## A worked search: change in volume per atom across point defects in crystals that contain carbon

The task is to find a crystal with a change in volume per atom of −2.49 % among 14 point defects in crystals that contain carbon. A result within 0.20 % counts. We run PBE in VASP 6.6.1, one candidate at a time. The table below lists the distance to the site's neighbours for each candidate. These values come from earlier calculations.

```
candidate   crystal structure                                                              defect  mean distance to neighbours (Å)
CoNiC2O6                  R-3                                          Cu-doped, cell of 40 atoms                           2.1586
TiAlC2                   R-3m                                           B-doped, cell of 28 atoms                           2.2861
TaNb2C3                 P-3m1                                           W-doped, cell of 24 atoms                           2.2181
Si3GeC4                 P-43m                                          Sb-doped, cell of 32 atoms                           2.0989
MgAl2C2                 P-3m1                                          Ag-doped, cell of 45 atoms                           2.7021
Ta4C3                     R3m                                          Cl-doped, cell of 28 atoms                           2.4672
TaSiC2                 P6_3mc                                                             4.17% N                           1.9812
ZrHf2CN                   R3m                                           B-doped, cell of 35 atoms                           2.3401
MgC2                   I4/mmm                                           N-doped, cell of 24 atoms                           1.2005
TaC                    I4/mmm  B-doped, −1.6% biaxial strain in the (001) plane, cell of 32 atoms                           2.2271
Si3C2                    R-3m                                           N-doped, cell of 40 atoms                           1.9515
Ta3NbSi4C8               P3m1                                                              25% Sb                           2.4759
Al2CS                     R3m                                                            12.5% Ge                           2.0031
TiNbAlC                 P-3m1                                                            12.5% Zr                           2.2546
```

For point defects in crystals that contain carbon, past results show a trend. When the distance to the site's neighbours is larger, the change in volume per atom is mostly larger as well. We let this guide the search.

We begin with Ta3NbSi4C8 with 25% Sb. Its calculated change in volume per atom is 10.16 %. Since the value exceeds the target, the next candidate should have a smaller distance to the site's neighbours. This is N-doped MgC2, at 1.2005 Å, which yields −2.61 %. So this is the crystal that matches the target of −2.49 %. The search ends.